The question for CdS (zinc blende) is at which biaxial strain in the (111) plane its density reaches 4.89 g/cm³, within 0.01 g/cm³. We answer it with PBEsol calculations in the unnamed plane-wave code. The available settings are -0.75, 0, +0.75 and +1.5 %, and any answer must come from this list.

The search begins at 0 %, with a result of 4.86 g/cm³. Our current value was too low. Physics helps here: stretching a crystal usually lowers its density. That fixes the side of the next setting, -0.75 %, and the run there gave 4.90 g/cm³. This lies close enough to the target value of 4.89 g/cm³, so no further runs are needed.